The question here is which of 10 crystals of space group Amm2 has a mean nearest-neighbour distance of 2.381 Å, within 0.020 Å. The mean nearest-neighbour distance is calculated with r2SCAN in VASP, one candidate at a time.

The following table lists the known mean atomic mass of each candidate.

| candidate | mean atomic mass (u) |
|---|---|
| Pd4Pt2Ge3 | 115 |
| Zr3TiO8 | 37 |
| NiIrGe | 108 |
| HfV3Si8 | 46 |
| La2Pd4As3P | 96 |
| ZnCd3Te3Se | 108 |
| MgCd3S4 | 61 |
| ZnIn2SnSb4 | 113 |
| Sr4Bi2PN | 102 |
| Ti2NbCN2 | 38 |

In earlier results for crystals of space group Amm2, the mean nearest-neighbour distance was mostly larger when the mean atomic mass was higher. The next candidate is chosen with this in mind.

For the first candidate, HfV3Si8, the mean nearest-neighbour distance comes out as 2.460 Å. Since the result exceeds the target, the next choice is Zr3TiO8, whose mean atomic mass of 37 u is lower. It yields 2.007 Å. A straight line through the two latest results meets the target at a mean atomic mass of about 44 u, so the next candidate is Ti2NbCN2, at 38 u. It yields 2.136 Å. The search ends here without a match. Judging by the results so far and the rule that guided the search, the crystal we are looking for should have a mean atomic mass between 38 u and 46 u, but none of the candidates not yet computed falls in that range. The closest result came from HfV3Si8, at 2.460 Å.